Target for this search: an elastic constant C44 of 130 GPa, within 5 GPa, among 11 crystals with the rock-salt structure. The candidates are calculated one by one with PET-OMAD-S in UPET 0.3.1.

The volume per atom of each candidate is known from earlier calculations and is listed below.

| candidate | volume per atom (Å³) |
|---|---|
| ScSe | 19.64 |
| NaF | 12.55 |
| HfP | 17.41 |
| AgBr | 22.86 |
| NbN | 10.50 |
| CuSe | 16.03 |
| TaB | 11.92 |
| MgSe | 20.20 |
| KCl | 30.40 |
| InC | 13.60 |
| SnPb | 30.23 |

Previous results for crystals with the rock-salt structure point to an opposing tendency, namely that a larger volume per atom mostly accompanies a lower elastic constant C44. This informs the choice.

The search began with HfP. Its elastic constant C44 came out as 32 GPa. As the value is too low, the search moved to a smaller volume per atom, choosing NbN (10.50 Å³). The calculation gave 127 GPa. This identifies the crystal in question, and no further candidates were examined.